We want to find the biaxial strain in the (001) plane at which Mn3Co2Ni (P4/mmm) has a mean nearest-neighbour distance of 2.485 Å, give or take 0.001 Å. To find it, we run PET-OMat-S calculations in UPET 0.3.1. The available settings are limited to -1.6, -0.8, 0, +0.8 and +1.6 %.

Starting at -0.8 %, the result is 2.479 Å.

Our current value is too low, and stretching a crystal usually moves its atoms apart. The search therefore moves to +0.8 %, which gives 2.491 Å.

Drawing a straight line through the last two results, we expect the target near 0.00 %. We take the closest available setting, 0 %, and get 2.485 Å.

This lies within the tolerance around the target of 2.485 Å, and the search stops after three runs.

All the runs from this section are collected in the following table, in the order in which they were done.

| strain (%) | mean nearest-neighbour distance (Å) |
|---|---|
| -0.8 | 2.479 |
| 0.8 | 2.491 |
| 0 | 2.485 |